I searched for the share of B replaced by Al at which the calculated mean nearest-neighbour distance of B2SbAs (R3m) equals 2.4374 Å within 0.0200 Å. All runs used PBEsol in VASP. I could run the calculations only at the following settings: 0, 25, 50, 87.5 and 100 %.

The starting point was 0 %, where the value came out as 2.1265 Å. Since the first result, taken at the outermost setting, was too low, only one direction was left to explore. The next run used 25 % and returned 2.2100 Å. A linear estimate from the last two results puts the target near 93 %. I used the closest available setting, 87.5 %, which gave 2.4426 Å. This is within the tolerance, so the search ended there after three runs.